In this example, runs with r2SCAN in the unnamed plane-wave code are made at different settings of share of Cd replaced by Mg until the lattice parameter c of CdHgS2 (R3m) lies within 0.0200 Å of 19.9566 Å. Calculations are available only at the following settings: 0, 33.3, 66.7 and 100 %.

We begin at 0 %, which yields 20.4053 Å. An extreme setting was used first, and the value it produced is above the target. Because no setting lies further out, the search proceeds inward to 66.7 %, which gives 20.1023 Å. A straight line through the last two runs reaches the target at about 99 %. The nearest available setting is 100 %, which gives 19.9500 Å. Since this value is within the tolerance, no further run is needed. In total, the search took three runs.